# Selecting from crystals of space group I4_1/amd by Debye temperature

Among 17 crystals of space group I4_1/amd, one with a Debye temperature of 648.27 K within 20.00 K is sought. PBEsol calculations in VASP, one candidate at a time.

The volume per atom of the candidates, from earlier calculations:

| candidate | volume per atom (Å³) |
|---|---|
| YScN2 | 12.8 |
| LiTiO2 | 8.5 |
| CaMoO4 | 14.8 |
| ScAsO4 | 11.6 |
| GeO2 | 10.5 |
| ScNO4 | 9.5 |
| CdFe2O4 | 11.6 |
| SiSn2 | 22.9 |
| HfSiS4 | 20.4 |
| YTaO4 | 14.5 |
| YPO4 | 11.9 |
| HfO2 | 13.8 |
| SrCu2O2 | 14.4 |
| CrB | 8.1 |
| ZrCO4 | 9.3 |
| TiO2 | 11.3 |
| SrSi2 | 22.1 |

In earlier results for crystals of space group I4_1/amd, volumes per atom and Debye temperatures mostly move in opposite directions: a larger volume per atom usually means a lower Debye temperature. This guides the choice.

First candidate: CdFe2O4, 369.81 K. Below the target, so a smaller volume per atom is tried next. LiTiO2, at 8.5 Å³, gives 913.32 K. The value is above the target, so the next candidate has a larger volume per atom. This is TiO2 (11.3 Å³), which gives 571.55 K. Linear estimate for volume per atom: about 10.7 Å³. Next GeO2, the nearest remaining at 10.5 Å³: 610.07 K. Since the target is undershot, the next candidate is ScNO4, whose volume per atom is smaller at 9.5 Å³, and it returns 657.53 K. Match found after five runs: this crystal meets 648.27 K within tolerance.